At which strain along [100] under uniaxial stress does the volume per atom of Zn4TeSe2S (I-4) reach 24.124 Å³, within 0.008 Å³? Runs with PBE in VASP 6.6.1 answer this. Runs are restricted to 0, +0.75, +1.5 and +2.25 %, and the search is confined to these settings.

Starting at 0 %, the result is 24.077 Å³. It is known that stretching a crystal usually gives it more volume. Because the current value is too low, the next run used +1.5 % and obtained 24.179 Å³.

A straight line through the last two runs reaches the target at about +0.69 %. The nearest available setting, +0.75 %, gives 24.127 Å³. Since the result is within the tolerance, the search ends.